The aim here is to find the shear strain between [1-100] and [11-20] at which the effective hole mass of HgS (P3_221) reaches 1.16 mₑ, within 0.02 mₑ. This is done with calculations using HSE06+D3 in VASP 6.6.1. Calculations can only be carried out at the following settings: 0, +1.5, +3 and +4.5 %.

At 0 %, the first calculation gives 1.20 mₑ. Since the first result was too high and it came from the setting at the very end of the range, the search had to move in the only direction left. This led to +1.5 %, which gave 1.10 mₑ. No setting gives a result within the tolerance. The settings 0 % and +1.5 % are next to each other, and the target of 1.16 mₑ falls between their results. Of the two, 0 % comes closest with 1.20 mₑ, and a linear interpolation places the target at roughly +0.6 %.